Target ionisation energy in films that contain gallium

The target is an ionisation energy of 6.189 eV, within 0.090 eV. The candidates are 11 films that contain gallium. They are calculated one after the other with HSE06@PBE in GPAW 26.7.0. The crystal structures were relaxed beforehand with PBEsol. For each candidate, the band gap is known from earlier calculations. The table shows these values.

| candidate | crystal structure | film | band gap (eV) |
|---|---|---|---|
| LiGaS2(110) | Pna2_1 | 10.1 Å | 3.0 |
| Ga3InO6(100) | – | 12 Å, In at the surface | 3.7 |
| Ga3AlN4(11-20) | P3m1 | 6.3 Å | 3.3 |
| Ga2SeS(100) | Pmn2_1 | 3.7 Å | 1.8 |
| GaInN2(010) | Cm | 6.7 Å | 1.8 |
| AlGaO3(11-20) | R3m | 10.8 Å | 4.0 |
| GaIn2P3(100) | I-4m2 | 10.1 Å | 1.6 |
| GaInO3(10-10) | P6_3/mmc | 11.5 Å | 2.6 |
| GaInTeS(100) | Pmn2_1 | 8.2 Å | 0.9 |
| Ga3SbAs2(100) | C2 | 18.5 Å | 1.2 |
| GaAgSe2(110) | I-42d | 6.3 Å | 2.2 |

Among films that contain gallium, those with a larger band gap mostly have a higher ionisation energy. We use this trend to choose the next candidate. First comes GaIn2P3(100). The calculated ionisation energy is 5.548 eV. Since the result is too low, the next choice is GaAgSe2(110), with a larger band gap of 2.2 eV. The calculation gives 6.405 eV. Too high. Next comes Ga2SeS(100), whose band gap is smaller at 1.8 eV. Its result is 6.242 eV. Its result lies within the tolerance of the target value, 6.189 eV. This crystal is the one sought.